For PdO (P4_2/mmc), the volume per atom is to be brought to 22.4 Å³, within 0.5 Å³, by choice of share of O replaced by Se. Each run is a calculation with MACE-MPA-0 in MACE. Admissible settings: 0, 25, 50, 75 and 100 %. No intermediate values can be computed.

Starting at 25 % gives 14.9 Å³. This is too low. One run does not show which way to go, so a second run is made at 50 %. It gives 16.8 Å³. Right direction, too short a step. The next run, at 100 %, gives 22.5 Å³. The tolerance is met, so no further run is needed.